Which of the crystals that contain silicon has the shear modulus we want

Our task is to find, among 14 crystals that contain silicon, a crystal with a shear modulus of 42.7 GPa, within 3.0 GPa. Each candidate gets its own PET-OMAD-S calculation in UPET 0.3.1.

The table below collects the formation energy of each candidate, as earlier calculations give it.

<table>
<tr><th>candidate</th><th>structure</th><th>formation energy (eV/atom)</th></tr>
<tr><td>SiSn2C5</td><td>R3m</td><td>1.04</td></tr>
<tr><td>ZrHf3Si4</td><td>Pm</td><td>-0.93</td></tr>
<tr><td>Ag6SiSb</td><td>Pmm2</td><td>0.09</td></tr>
<tr><td>SiGe9</td><td>R3m</td><td>0.00</td></tr>
<tr><td>SiGe9Sn2</td><td>Cm</td><td>0.04</td></tr>
<tr><td>Ta2SiGe3</td><td>C2</td><td>-0.36</td></tr>
<tr><td>La2ZnSi</td><td>Amm2</td><td>-0.55</td></tr>
<tr><td>Si4Ge3Sn3</td><td>Imm2</td><td>0.10</td></tr>
<tr><td>TiPdPt2Si3Ge</td><td>Pm</td><td>-0.60</td></tr>
<tr><td>ZrTi2NbSi8</td><td>Amm2</td><td>-0.66</td></tr>
<tr><td>Ti3Ta3Si4</td><td>Amm2</td><td>-0.80</td></tr>
<tr><td>TaNbSi2</td><td>Amm2</td><td>-0.40</td></tr>
<tr><td>HfNb3Si4</td><td>Pmm2</td><td>-0.46</td></tr>
<tr><td>NbWSiGe</td><td>Pmm2</td><td>-0.20</td></tr>
</table>

If we look at earlier results for crystals that contain silicon, a higher formation energy mostly comes with a lower shear modulus. We choose the next candidate with that in mind.

We try NbWSiGe first and find 60.0 GPa.

That is too high, so we pick a crystal with a higher formation energy: Ag6SiSb, at 0.09 eV/atom, which gives 20.1 GPa.

A straight line through the last two results aims at a formation energy near -0.07 eV/atom. So we run SiGe9, whose formation energy of 0.00 eV/atom is the closest left, and get 40.9 GPa.

So this is the crystal we are looking for, and we stop after three runs.